We sought the biaxial strain in the (0001) plane at which the minimum direct gap of GaIn3Se3S (P3m1) reaches 1.185 eV within 0.040 eV, using r2SCAN+D4 calculations in VASP. All structures used here were relaxed beforehand with PBE+D3(BJ). Calculations are available only at the following settings: -1.5, 0, +1.5 and +3 %.

The first run, at 0 %, gives 0.907 eV. The result is too low. Because one run does not reveal the trend, a further calculation at +1.5 % was carried out, giving 0.609 eV. The straight line through the last two points meets the target at roughly -1.4 %. We therefore ran -1.5 %, the nearest available setting, and obtained 1.205 eV. The result is within the tolerance, so no further runs were required.